A screen of films that contain silicon for a given ionisation energy

Target: an ionisation energy of 7.813 eV ± 0.100 eV, sought among 8 films that contain silicon. Each candidate is a separate HSE06@PBE calculation in GPAW. Before these calculations, all geometries had been optimised using PBEsol. Earlier calculations give the following values of band gap for the candidates:

| candidate | crystal structure | film | band gap (eV) |
|---|---|---|---|
| BaSiN2(001) | Cmce | 7.6 Å | 2.8 |
| SiGeN2O(100) | P2_1 | 19.2 Å | 4.5 |
| Si4F(111) | – | 13 Å, H-capped, F at the surface | 1.5 |
| Y2Si2O7(010) | P2_1/c | 5.4 Å | 5.5 |
| Mg2SiSnO6(100) | – | 10 Å, Sn at the surface | 4.2 |
| Zn5Si5C5S3O2(11-20) | – | 8 Å, O at the surface | 1.4 |
| SiGe4(100) | C2/m | 11.5 Å, H-capped | 1.6 |
| ZnSiN2(100) | Pna2_1 | 13.1 Å | 3.5 |

Among films that contain silicon, a larger band gap has mostly gone with a higher ionisation energy in earlier results. The search used this as a guide.

The first candidate is Zn5Si5C5S3O2(11-20), with an ionisation energy of 5.076 eV. Too low. Moving to a larger band gap, the search takes Mg2SiSnO6(100), at 4.2 eV, which returns 7.808 eV. The result lies within the tolerance, which makes this the crystal being looked for.